# A search of crystals of space group P-6m2 that contain iodine for a specified lattice parameter a

From 13 crystals of space group P-6m2 that contain iodine, a crystal is to be identified whose lattice parameter a is 4.053 Å, within 0.030 Å. The lattice parameter a is obtained one candidate at a time from PET-OMat-S calculations in UPET. The table below lists the mean atomic mass of each candidate, which is already known.

| candidate | mean atomic mass (u) |
|---|---|
| La2Co2I | 104.52 |
| Sc2Ni2I3N3 | 63.00 |
| Ti4P2IBr | 57.53 |
| Fe2PI | 67.39 |
| Cd2AsI | 106.66 |
| Ni2AsI | 79.80 |
| Mn2PI | 66.94 |
| Na3I2Br | 67.11 |
| Co2PI | 68.94 |
| Ti2PI | 63.40 |
| Ni2PI | 68.81 |
| ScV2IN2 | 50.29 |
| La2Cu2I | 106.36 |

The choice is guided by earlier results for crystals of space group P-6m2 that contain iodine: where the mean atomic mass is higher, the lattice parameter a is mostly larger as well. The first candidate is Fe2PI, whose lattice parameter a comes out as 3.558 Å. Since the value is too low, a candidate with a higher mean atomic mass is chosen, namely La2Co2I (104.52 u). The calculation gives 4.065 Å. This lies within the tolerance, and the crystal is accordingly the one sought.